We determine, with PET-OMat-S calculations in UPET, the biaxial strain in the (11-20) plane that brings the volume per atom of Si (P6_3/mmc) to 20.04 Å³ within 0.05 Å³. The available settings are limited to -3.6, -2.4, -1.2 and 0 %.

The first run, at 0 %, gives 20.42 Å³. Given that stretching a crystal usually gives it more volume and that the present value is too high, the next run uses -1.2 %. Its result is 20.07 Å³. With this result inside the tolerance, the search is complete after two runs.